Target: an effective hole mass of 1.413 mₑ for InCu7O4 (C2/m), within 0.004 mₑ. To get there, the strain along [001] under uniaxial stress is changed and each run is calculated in CP2K with LDA. Geometries come from an earlier relaxation with PBE. We can set up runs at -1, -0.5, 0, +0.5 and +1 % and at no other setting.

Beginning with 0 %, the value comes out at 1.433 mₑ. Since the value is too high and the trend is unknown, a test run follows at +0.5 %: 1.451 mₑ. The last two runs, joined by a straight line, put the target near -0.56 %. Next is -0.5 %, the nearest available, with 1.414 mₑ. This meets the target of 1.413 mₑ. Search ends.

All runs described above are listed below in the order they were made.

| strain (%) | hole mass (mₑ) |
|---|---|
| 0 | 1.433 |
| 0.5 | 1.451 |
| -0.5 | 1.414 |